I looked for a crystal with a bulk modulus of 46.8 GPa, within 6.0 GPa, among 12 crystals that contain gallium, working through them one at a time with r2SCAN in VASP 6.6.1.

Earlier calculations give the formation energy for every candidate, and I have collected these in the following table.

```
candidate,structure,formation energy (eV/atom)
Al2GaAg3S6,P31m,-0.728
Ba2GaOsO6,Fm-3m,-2.264
Ga3As2P,I-4m2,-0.470
GaAlSb2,P3m1,-0.230
GaBN2,P-4m2,-0.666
AlGaInSb3,P6_3mc,-0.208
AlGa2InSb4,Cm,-0.230
AgGaS2,I-42d,-0.639
ScGaO3,R3c,-2.947
Al3GaOs2,C2,-0.547
Ga6SbAsP4,C222,-0.421
AlGaAg2S4,I-42m,-0.745
```

For crystals that contain gallium, earlier results show the formation energy and bulk modulus mostly move in opposite directions: where the formation energy is higher, the bulk modulus is mostly lower. That guided the choice.

The first candidate was ScGaO3, with a bulk modulus of 194.7 GPa. Being too high, the result pointed to a crystal with a higher formation energy. That was AlGaAg2S4, at -0.745 eV/atom, with a result of 70.5 GPa. This was too high, which called for a higher formation energy. I chose Ga3As2P at -0.470 eV/atom, and the result was 75.6 GPa. The rule of thumb failed for Ga3As2P, whose result lay further from the target, so the formation energy alone does not settle it. The search continued from that point. Since the result was above the target, I moved to AlGaInSb3, with a higher formation energy of -0.208 eV/atom, and got 50.1 GPa. That matches 46.8 GPa, so this crystal is the one the search was after.